There are 8 crystals that contain magnesium to choose from. We look for one with a bulk modulus of 37.53 GPa, within 3.00 GPa. The bulk modulus is calculated with PET-OMAD-S in UPET 0.3.1, one candidate at a time. The table below lists the volume per atom of each candidate from earlier calculations.

\begin{tabular}{lrr}
\hline
candidate & structure & volume per atom (Å³) \\
\hline
Mg3ZnTeSe3 & Imma & 21.27 \\
Mg6AsP3 & R-3m & 21.80 \\
CaMgGe2O6 & R-3 & 12.26 \\
Mg2VInO6 & Cc & 11.89 \\
LuMgAgB6 & Amm2 & 10.09 \\
MgBeSe4 & P2\_1/c & 19.20 \\
MgS & NiAs type & 17.50 \\
Na8MgIn3Pb4 & P-6m2 & 29.58 \\
\hline
\end{tabular}

Earlier results for crystals that contain magnesium show a trend. Those with a larger volume per atom mostly have a lower bulk modulus. We use this to choose the next candidate. We begin with Mg3ZnTeSe3, which gives 58.55 GPa. Too high. We move to a larger volume per atom and choose Mg6AsP3 (21.80 Å³). The result is 57.27 GPa. We are above the target. Next is Na8MgIn3Pb4, with a larger volume per atom of 29.58 Å³. Its result is 19.72 GPa. The search ends here without a match. Based on the results so far and the rule that guided the search, the wanted crystal should have a volume per atom between 21.80 Å³ and 29.58 Å³. None of the untried candidates has a volume per atom in that range. The closest result was that of Na8MgIn3Pb4, with 19.72 GPa. The search took three runs in total.